## Searching among crystals with the Heusler structure that contain molybdenum for a chosen maximum zone-centre phonon frequency without LO shift

To find which of 11 crystals with the Heusler structure that contain molybdenum reaches a maximum zone-centre phonon frequency without LO shift of 313.5 cm⁻¹ within 3.0 cm⁻¹, candidates are calculated in turn with MACE-MPA-0 in MACE. The table below gives the volume per atom of each candidate, taken from earlier calculations.

| candidate | volume per atom (Å³) |
|---|---|
| Ta2CoMo | 15.54 |
| AlCo2Mo | 12.50 |
| AlRu2Mo | 14.29 |
| NbNiMo2 | 15.05 |
| MnMo2Si | 13.40 |
| V2FeMo | 13.25 |
| NbWMo2 | 16.40 |
| NbAlMo2 | 16.25 |
| TaNbMo2 | 16.92 |
| V2RuMo | 14.07 |
| TiNbMo2 | 16.56 |

In earlier results for crystals with the Heusler structure that contain molybdenum, candidates with a larger volume per atom have mostly had a lower maximum zone-centre phonon frequency without LO shift. This is used here to narrow the choice.

Starting with V2RuMo, we obtain 251.5 cm⁻¹. The value is below the target. The next candidate therefore has a smaller volume per atom: AlCo2Mo, at 12.50 Å³, gives 312.1 cm⁻¹. This crystal meets the requirement, and the search is complete after two runs.